This report covers a search among 13 crystals of space group P3m1 for a transverse speed of sound of 2.44 km/s within 0.10 km/s. Each candidate is calculated separately with SevenNet-l3i5 in SevenNet. For each candidate, the volume per atom from earlier calculations is as follows.

| candidate | volume per atom (Å³) |
|---|---|
| HfVCN | 10.6 |
| CsRbGeF6 | 18.9 |
| Al3CuIr | 15.4 |
| Nb3VCN3 | 10.7 |
| YScInN3 | 13.1 |
| TiAl2Mo3C2 | 13.6 |
| Pb3TeSeS | 30.7 |
| YScGaN3 | 12.1 |
| Al3NiCu | 14.3 |
| HfSiC2 | 13.3 |
| In3AsN2 | 19.7 |
| MgZn2CuO4 | 12.2 |
| YScAlN3 | 11.6 |

In earlier results for crystals of space group P3m1, volumes per atom and transverse speeds of sound mostly moved in opposite directions: a larger volume per atom, a lower transverse speed of sound. This trend guides the selection here.

First candidate: Pb3TeSeS. Calculated transverse speed of sound: 1.67 km/s. This is too low, so a crystal with a smaller volume per atom is next: In3AsN2, with 19.7 Å³. It gives 2.00 km/s. Too low. Moving to a smaller volume per atom, Al3CuIr (15.4 Å³) is calculated and yields 2.53 km/s. The value agrees with 2.44 km/s within tolerance, which identifies this crystal as the one being searched for.